For GeSiC2 (P-6m2), which strain along [11-20] under uniaxial stress gives a mean nearest-neighbour distance of 1.8196 Å? Within 0.0008 Å is close enough. Calculations with r2SCAN+rVV10 in VASP will tell. Calculations can be run at -1, -0.5, 0, +0.5 and +1 %, and at no other setting.

Run one, at +0.5 %, returns 1.8261 Å.
The current value is too high. It is known that stretching a crystal usually moves its atoms apart. This points towards −0.5 %, which gives 1.8213 Å.
Fit a straight line to the last two points. It meets the target at about −0.85 %. So the next run is at −1 %, the nearest setting, and gives 1.8173 Å.
Here no setting is good enough. The target, 1.8196 Å, lies between the results for −1 % and −0.5 %, which are neighbours. Both are outside the tolerance. Of the two, −0.5 % comes closest with 1.8213 Å. Interpolating linearly, the target would be reached at about −0.71 %.